The volume per atom of Ti3Cu2P6TeO24 (R3) depends on the biaxial strain in the (0001) plane. We look for the biaxial strain in the (0001) plane that gives 13.027 Å³, within 0.030 Å³. For this we run PBEsol calculations in the unnamed code. Settings in between cannot be run. The allowed settings are -1.5, 0, +1.5 and +3 %.

At 0 %, the first run gives 12.698 Å³. So far the result is too low. Since stretching a crystal usually gives it more volume, we move to +1.5 %. The result is 12.872 Å³.

Draw a straight line through the last two results. It meets the target near +2.8 %. The closest setting we can use is +3 %, which gives 13.046 Å³. This value is close enough to the target. No further runs are needed.

The following table summarizes each run from the steps above. Rows appear in the order of the calculations.

```
strain (%)  volume per atom (Å³)
0                         12.698
1.5                       12.872
3                         13.046
```